# Target lattice parameter c of BaPd2As2 (P4/mmm): search over share of As replaced by Sb

Calculations with PBEsol in VASP were used to determine the share of As replaced by Sb at which the lattice parameter c of BaPd2As2 (P4/mmm) reaches 5.685 Å, within 0.006 Å. No settings other than 0, 8.33, 12.5 and 25 % were considered in the calculations.

At 8.33 %, the first run yields 5.669 Å. This is too low, and the direction cannot be told from one run, so a second run is made at 25 %, giving 5.761 Å. A straight line through the last two runs reaches the target at about 11.2 %. The nearest available setting is 12.5 %, which gives 5.689 Å. The target 5.685 Å is thereby reached within the tolerance, and no further runs were made.